The question was at which pressure the minimum direct gap of CO2 (Pnma) would reach 12.387 eV, within 0.010 eV, and we answered it with DD-RSH-CAM calculations in VASP. The structures we used had already been relaxed with HSE06+D3, a different method from the one used here. Only the settings 0, 1, 2 and 3 GPa are admissible for the calculations.

We started at 0 GPa and got 12.553 eV. That first run, at the outermost setting, gave a value that was too high. Nothing lay past it, so we went the other way to 2 GPa, and the result was 12.310 eV. We drew a straight line through the last two points, which hit the target near 1.4 GPa. We ran at 1 GPa, the closest setting we had, and got 12.389 eV. This was close enough to 12.387 eV, so no further runs were needed.